Finding the biaxial strain in the (001) plane that gives BaSrTe2O6 (Pm) a target minimum direct gap

At which biaxial strain in the (001) plane does the minimum direct gap of BaSrTe2O6 (Pm) come to 2.221 eV, within 0.020 eV? We answer this with LDA calculations in VASP. Runs are available at 0, +1, +2 and +3 % and at no other setting.

A first calculation at 0 % gives 1.902 eV. Because the first run sits at an extreme setting and falls short of the target, every remaining candidate lies on one side of it. The next run uses +2 % and yields 2.221 eV. This is within the tolerance, so the search ends.